# Adjustment of biaxial strain in its plane to set the work function of ReMoSe4 (single layer)

At which biaxial strain in its plane does the work function of ReMoSe4 (single layer) come to 4.411 eV, within 0.005 eV? Runs with r2SCAN in GPAW 26.7.0 were made to find out. Before these calculations, the structures had been relaxed with PBEsol. No runs were possible between or beyond the listed settings, which were -1.5, -0.75, 0, +0.75 and +1.5 %.

The search began at 0 %, which gave 4.439 eV. Too high so far. One run alone could not show the direction, and a second was made at -0.75 %, with 4.410 eV. The value lay within the tolerance, which ended the search.